The question is at which pressure the mean nearest-neighbour distance of CuAgCl2 (P-4m2) reaches 2.329 Å, within 0.002 Å. Calculations with PBEsol in VASP 6.6.1 answer it. Runs are available only at the following settings: 0, 1, 2, 3 and 4 GPa.

The search starts at 0 GPa. The value there is 2.358 Å. The value so far is too high. It is known that pressure usually brings the atoms closer together. The next setting is chosen on the side this points to. That setting is 1 GPa. It gives 2.343 Å. A linear estimate from the last two runs puts the target near 1.9 GPa. The run is made at 2 GPa, the closest setting. The result is 2.330 Å. The result matches the target of 2.329 Å within the tolerance. The search stops after three runs.